For Al2GaInO6 (Cm), the strain along [100] under uniaxial stress is sought that brings the volume per atom to 10.84 Å³, within 0.01 Å³, using SevenNet-0 calculations in SevenNet 0.13.0. No setting other than -3, -2, -1 and 0 % can be run.

A first calculation at −2 % returns 10.89 Å³. So far the result is too high. Because stretching a crystal usually gives it more volume, the search moves to −3 %. The result there is 10.85 Å³. The value falls within the tolerance, and no further runs are needed.